Which of 12 crystals of the ReO3 type has an elastic constant C11 of 94.4 GPa, within 20.0 GPa? The elastic constant C11 is calculated for one candidate at a time with PBEsol in VASP. The following values of volume per atom come from earlier calculations on the candidates.

| candidate | volume per atom (Å³) |
|---|---|
| ScF3 | 16.320 |
| ReO3 | 13.370 |
| YCl3 | 35.503 |
| AlF3 | 11.743 |
| TcO3 | 12.868 |
| BiF3 | 23.030 |
| WO3 | 13.807 |
| WS3 | 24.945 |
| Au3N | 19.053 |
| MoO3 | 13.611 |
| YF3 | 20.307 |
| YBr3 | 41.820 |

In earlier results for crystals of the ReO3 type, volume per atom and elastic constant C11 have mostly moved in opposite directions, a larger volume per atom going with a lower elastic constant C11. This helps decide which candidate to try.

Starting with TcO3, the elastic constant C11 comes out at 574.3 GPa. That is too high, so a crystal with a larger volume per atom comes next: YCl3, whose volume per atom is 35.503 Å³. It gives 105.4 GPa. This crystal is the one that was looked for, so the search ends after two runs.